### Search for a target volume per atom among crystals with the zinc-blende structure

Using LDA in VASP, the volume per atom of 16 crystals with the zinc-blende structure is calculated one candidate at a time until one lies within 1.0 Å³ of 18.8 Å³. For all candidates, the mean atomic mass is known in advance:

| candidate | mean atomic mass (u) |
|---|---|
| MgO | 20 |
| MgSe | 52 |
| LiH | 4 |
| SrO | 52 |
| SmS | 91 |
| BeS | 21 |
| SnO | 67 |
| GdO | 87 |
| PbSe | 143 |
| AgO | 62 |
| BeSe | 44 |
| HfB | 95 |
| TaN | 97 |
| LaN | 76 |
| TiB | 29 |
| KI | 83 |

For crystals with the zinc-blende structure, earlier results indicate that the volume per atom is mostly larger where the mean atomic mass is higher. The choice of candidates follows this.

A first calculation for AgO gives 14.6 Å³. Being below the target, this calls for a higher mean atomic mass. LaN, at 76 u, gives 20.9 Å³. From a straight line through the two latest results, the target corresponds to a mean atomic mass of roughly 71 u. Among the remaining crystals, SnO (67 u) is closest. Its result is 18.8 Å³. This result lies within the tolerance, so this crystal is the one looked for.